### Which pressure gives AlBN2 (Pmmn) the wanted density

For AlBN2 (Pmmn), we look for the pressure at which the density equals 2.985 g/cm³ to within 0.010 g/cm³. Each run uses rev-vdW-DF2 in VASP 6.6.1. We can run the calculation at 0, 2, 4 and 6 GPa, but not at any other setting.

The first run, at 4 GPa, gives 3.081 g/cm³. The value so far is too high. Since pressure raises the density, the next run moves to 0 GPa. It gives 2.880 g/cm³. The straight line through the last two results meets the target at roughly 2.1 GPa. Running at the nearest setting, 2 GPa, gives 2.992 g/cm³. With this, the target is met and the search is complete.